We search for the biaxial strain in the (11-20) plane that brings the strain normal to the plane of CaMgO2 (R-3m) to 0.896 % ± 0.200 %, using rigid-ion Morse in LAMMPS. Runs are restricted to -2, -1, +1 and +2 %, with no intermediate settings possible.

The search begins at +1 %, with a result of -0.900 %.

Because a crystal that is stretched in a plane usually gets thinner across it, a value that is too low points to -2 % as the next setting. That run gives 1.999 %.

A straight line through the two latest results crosses the target at roughly -0.9 %. With -1 % as the nearest available setting, the run gives 0.967 %.

The tolerance is met, and the search concludes.